Target maximum zone-centre phonon frequency without LO shift of ScTaO4 (P2/c): determination of the required biaxial strain in the (001) plane

At which biaxial strain in the (001) plane does the maximum zone-centre phonon frequency without LO shift of ScTaO4 (P2/c) come to 851.04 cm⁻¹, within 3.00 cm⁻¹? This is answered by PBEsol calculations carried out in the unnamed code. Calculations can be carried out only at -4.5, -3, -1.5 and 0 %.

A first run is made at 0 %, giving 816.31 cm⁻¹. A result below the target was obtained at the very first setting, which lay at one end of the range. Only one direction was therefore left open, and −1.5 % was run next, giving 834.00 cm⁻¹. The linear estimate based on the last two runs is −2.9 %. Taking the nearest available setting, −3 %, yields 852.26 cm⁻¹. Since the target is reached within the tolerance, the search is complete.